**Choice of the biaxial strain in the (0001) plane for a wanted density in W2TeSe2S (P3m1)**

The biaxial strain in the (0001) plane is sought at which the density of W2TeSe2S (P3m1) reaches 9.057 g/cm³, within 0.010 g/cm³. This is answered by calculations with SevenNet-0+D3(BJ) in SevenNet 0.13.0. Calculations can be carried out at -0.8, 0, +0.8 and +1.6 %, and at no other settings.

At -0.8 %, a first value of 9.350 g/cm³ is obtained. The present value is too high. The side to search is set by a known relation: stretching a crystal usually lowers its density. Accordingly +0.8 % is used. It yields 9.158 g/cm³.

The target is placed at about +1.64 % by a straight line through the last two runs. The run at +1.6 %, the nearest setting, gives 9.062 g/cm³. The tolerance is met, so no further runs are needed.